MgZrTiO5 (Cmc2_1): matching a target minimum direct gap by adjusting the pressure

This search asks which pressure gives MgZrTiO5 (Cmc2_1) a minimum direct gap of 3.45 eV, within 0.01 eV. The calculations are done with optB88-vdW in VASP 6.6.1. All calculations start from structures relaxed earlier with r2SCAN. Runs can be done at 0, 2, 4 and 8 GPa, but not at any setting in between or beyond.

The first run, at 4 GPa, gives 3.40 eV. That is too low, and one run does not show which way to go, so a second run is made at 8 GPa. It gives 3.45 eV. That is close enough to the target of 3.45 eV, so the search ends after two runs.